## Finding the pressure that gives CF4 (C2/c) a set lattice parameter c

Using r2SCAN+D3(BJ) in the unnamed plane-wave code, we searched for the pressure giving a lattice parameter c of 7.564 Å for CF4 (C2/c), to within 0.050 Å. Runs were possible only at 0, 2, 4, 6 and 8 GPa.

The search began at 0 GPa, with a result of 8.261 Å. The value was too high. Since pressure usually shortens the lattice parameters, the next run used 2 GPa, which gave 7.783 Å. The change was in the right direction but too small, so we went on to 6 GPa, which gave 7.399 Å. From a straight line through the last two points, the target lay at about 4.3 GPa. The run at 4 GPa, the nearest setting, gave 7.550 Å. The value was within the tolerance, which ended the search.